Target: a lattice parameter a of 5.61 Å for NaF (rock salt), within 0.07 Å. Variable: share of F replaced by Br. Method: PBE in SIESTA. The available settings are limited to 0, 25, 50, 75 and 100 %.

Run 1 at 25 % yields 5.23 Å.
This is below the target. To find which way to go, a second run follows at 0 %. It gives 4.72 Å.
A straight line through the last two runs reaches the target at about 44 %. The nearest available setting, 50 %, gives 5.57 Å.
This meets the target of 5.61 Å within tolerance, so no further runs are needed.